Finding the strain along [110] under uniaxial stress that gives Ni3Si (Cu3Au type) the wanted volume per atom

Using the unnamed code with PBEsol, we search for the strain along [110] under uniaxial stress at which the volume per atom of Ni3Si (Cu3Au type) comes to 10.350 Å³ within 0.007 Å³. Runs are only possible at the following settings: -2.4, -1.6, -0.8 and 0 %.

We start at 0 %, which gives 10.364 Å³.

So far the value is too high. Since stretching a crystal usually gives it more volume, the next run moves to the side that this points to, with -1.6 %, and gives 10.288 Å³.

With the target bracketed by -1.6 % and 0 %, a run at -0.8 % is the natural next step, and it gives 10.327 Å³.

The search ends without a setting that meets the tolerance. The target of 10.350 Å³ lies between the results for -0.8 % and 0 %, two neighbouring settings, but neither is close enough. The nearer of the two is 0 %, with 10.364 Å³, and a straight line between the two results reaches the target at about -0.30 %.